We seek the biaxial strain in the (100) plane at which MgScGaSnN4 (Pm) has a band gap of 1.56 eV, within 0.01 eV. The answer comes from r2SCAN calculations in the unnamed plane-wave code. These calculations start from structures relaxed beforehand with PBEsol. The available settings are 0, +1.2, +2.4 and +3.6 %. No others can be used.

The search begins at 0 %, with a result of 1.68 eV. The search started from an extreme setting. That run gave a value that was too high. All remaining settings therefore lie on one side. The next choice was +1.2 %, which gave 1.63 eV. A straight line through the last two runs reaches the target at about +2.9 %. The nearest available setting is +2.4 %. It gives 1.56 eV. This is close enough to the target of 1.56 eV. The search stops here.